One at a time, 11 crystals of three elements are calculated with HSE06+D3 in VASP 6.6.1 until one has a minimum direct gap of 0.84 eV, within 0.10 eV.

The table lists the mean atomic mass of each candidate, which is already known.

| candidate | mean atomic mass (u) |
|---|---|
| TeH6C8 (P2_1) | 15.3 |
| AuCN (R3m) | 74.3 |
| H3C4S (P2_1/c) | 10.4 |
| CuCN (P6mm) | 29.9 |
| Bi4Sb2Se3 (P-3m1) | 146.3 |
| Zr3HfSe12 (Cm) | 87.5 |
| Bi4As2Se3 (P-3m1) | 135.9 |
| Mg2Al2Se5 (P-3m1) | 55.3 |
| Zr3SeS5 (R3) | 57.0 |
| GaInS3 (Cmc2_1) | 56.1 |
| C4S3Cl4 (P-1) | 26.0 |

Earlier results suggest a rule for crystals of three elements. Those with a higher mean atomic mass mostly show a smaller minimum direct gap, and the next candidate is picked accordingly.

GaInS3 is calculated first and gives 3.07 eV.

Since the value is too high, Bi4As2Se3 is chosen for its higher mean atomic mass of 135.9 u. Its result is 0.74 eV.

This is the crystal in question, and the search ends.